## A target density of states near the Fermi level among crystals that contain calcium

The aim is to find, among 13 crystals that contain calcium, one with a density of states near the Fermi level of 0.719 states/eV per atom, within 0.020 states/eV per atom. Candidates are calculated one by one with PBE in FLEUR. The structures used here are r2SCAN relaxations.

Known mean atomic mass of the candidates:

| candidate | mean atomic mass (u) |
|---|---|
| CaAl2Si2 (P-3m1) | 30 |
| Ca4AlBi (P4mm) | 66 |
| CaAg (Cmcm) | 74 |
| CaPb2 (P6_3/mmc) | 151 |
| CaAgGe (P-62m) | 74 |
| CaPd2Ge2 (I4/mmm) | 80 |
| CaAl2 (cubic Laves) | 31 |
| Ca4SnBi (P4mm) | 81 |
| Ca2TiNbO6 (P4/mmm) | 32 |
| CaIn (CsCl type) | 77 |
| CaPd2P2 (I4/mmm) | 63 |
| CaBe2Ge2 (P4/nmm) | 41 |
| CaPt2 (cubic Laves) | 143 |

Earlier results for crystals that contain calcium suggest that a higher mean atomic mass usually comes with a higher density of states near the Fermi level. The search uses this.

1. First: CaIn. Result: 0.493 states/eV per atom.
2. The last result is too low. A higher mean atomic mass points to CaPt2 (143 u), which gives 0.702 states/eV per atom.

That matches 0.719 states/eV per atom within the tolerance. The search stops after two runs.